For MgO (rock salt), the goal is a volume per atom of 20.681 Å³ within 0.600 Å³, and the share of O replaced by Se that gives it is sought through HSE06 calculations in VASP. Runs are possible at 0, 25, 75 and 100 % only, so the answer has to be one of these settings.

A first run is made at 0 % and gives 9.255 Å³. Starting at the edge of the range produced a result that was too low. The search therefore continues on the one remaining side with 25 %, for which the calculation gives 12.469 Å³. Linear estimation from the last two runs gives about 89 %. At 100 %, the closest setting available, the result is 20.305 Å³. That result lies close enough to 20.681 Å³, so no further run is needed.